Question: which of 10 crystals that contain bromine has a minimum direct gap of 2.3 eV, within 0.2 eV? We calculate the minimum direct gap one candidate at a time, using r2SCAN in the unnamed code. Known values of mean atomic mass for the candidates:

```
candidate    structure  mean atomic mass (u)
Ca5Br8Cl2         P4/n                  60.7
K2SeBr6          Fm-3m                  70.7
Au4Br3N3            C2                 107.0
CuAgBr2           P3m1                  82.8
BaBr2             Pnma                  99.0
RbBrO3             R3m                  42.7
Cs2InBiBr6       Fm-3m                 106.9
Cs2SiI5Br         I4mm                 112.0
Cd3Br2Cl2F2       Fmmm                  67.3
Cs2InAgBr6       Fm-3m                  96.8
```

Among crystals that contain bromine, a higher mean atomic mass mostly goes with a smaller minimum direct gap. This comes from earlier results. It helps us pick the next candidate. For CuAgBr2, the first candidate, we get 0.7 eV. This is too low. So we pick a crystal with a lower mean atomic mass: Ca5Br8Cl2, at 60.7 u. It gives 5.0 eV. A straight line through the last two results puts the target at a mean atomic mass of about 74.6 u. Of the remaining candidates, K2SeBr6 comes nearest (70.7 u). It gives 2.3 eV. This crystal matches the target within the tolerance. The search is done.